### Tuning NiCu3 (C2/m) to a wanted density by varying the biaxial strain in the (001) plane

We want the biaxial strain in the (001) plane at which NiCu3 (C2/m) has a density of 8.78 g/cm³, give or take 0.01 g/cm³. The runs below use EAM in LAMMPS. You can't pick an arbitrary value here. Runs are possible only at 0, +0.75, +1.5 and +2.25 %.

A first calculation at 0 % comes out at 8.85 g/cm³.

The value so far is too high. Since stretching a crystal usually lowers its density, the next setting to try is +0.75 %, and that gives 8.80 g/cm³.

The last step helped but fell short, so the next run goes further, to +1.5 %. The result is 8.74 g/cm³.

Neither +0.75 % nor +1.5 % is within the tolerance, although the target of 8.78 g/cm³ sits between their results and no setting lies between them. The closest result belongs to +0.75 %: 8.80 g/cm³. A linear estimate places the target at about +1.00 %.